The question here is at which biaxial strain in the (10-10) plane the volume per atom of Mg2Zn5O7 (R3m) reaches 11.856 Å³, within 0.009 Å³. We answer it with rigid-ion Morse calculations in LAMMPS 22 Jul 2025. The available settings are -0.5, 0, +0.5 and +1 %, and no others can be run.

We start at 0 % and get 11.782 Å³. Running +1 % next gives 11.873 Å³. The choice of side comes from the fact that stretching a crystal usually gives it more volume, and the value before it was too low. The target sits between 0 % and +1 %, so we go to +0.5 % and get 11.828 Å³. So the target of 11.856 Å³ is bracketed by two neighbouring settings, +0.5 % and +1 %, without either being close enough. The closest result is 11.873 Å³, for +1 %. A linear estimate between the two puts the crossing at about +0.81 %.